We want to find the pressure at which SiO2 (P3_121) has a volume per atom of 10.3 Å³, give or take 0.1 Å³. The runs use non-SCC DFTB in DFTB+. Calculations are possible at 0, 3, 6, 9 and 12 GPa, and at no other settings.

Our first setting is 0 GPa, which gives 12.3 Å³. The result so far is too high. Since pressure lowers the volume per atom, the next run moves to 3 GPa, which gives 11.3 Å³.

A straight line through the last two runs reaches the target at about 6.0 GPa. The nearest available setting is 6 GPa, which gives 10.7 Å³. A linear estimate from the last two runs suggests 8.0 GPa. The nearest setting on offer is 9 GPa, and it gives 10.3 Å³. This is within the tolerance of the target, so the search stops here.